**Looking for a target minimum direct gap among crystals of two elements**

The goal: among 11 crystals of two elements, find a minimum direct gap of 3.7 eV. Within 0.1 eV is fine. The minimum direct gap comes from AM05, run in Elk, candidate by candidate. Structures first, then these numbers. The structures were relaxed with r2SCAN.

Here's the mean atomic mass of each candidate. That part is known already.

| candidate | mean atomic mass (u) |
|---|---|
| PbS (rock salt) | 119.6 |
| Rb2O (antifluorite) | 62.3 |
| CaO (rock salt) | 28.0 |
| TaN (I4_1md) | 97.5 |
| CuI (zinc blende) | 95.2 |
| Rb2Se (antifluorite) | 83.3 |
| HfO2 (fluorite) | 70.2 |
| GaN (zinc blende) | 41.9 |
| PbTe (rock salt) | 167.4 |
| ZrO2 (fluorite) | 41.1 |
| CdSe (zinc blende) | 95.7 |

For crystals of two elements, a higher mean atomic mass mostly goes with a smaller minimum direct gap. That is what earlier results show. So it guides our choice.

1. The first run is Rb2O, and it gives 2.2 eV.
2. Too low. So next we want a lower mean atomic mass. That's ZrO2, at 41.1 u. It gives 3.7 eV.

So this is the crystal we were looking for.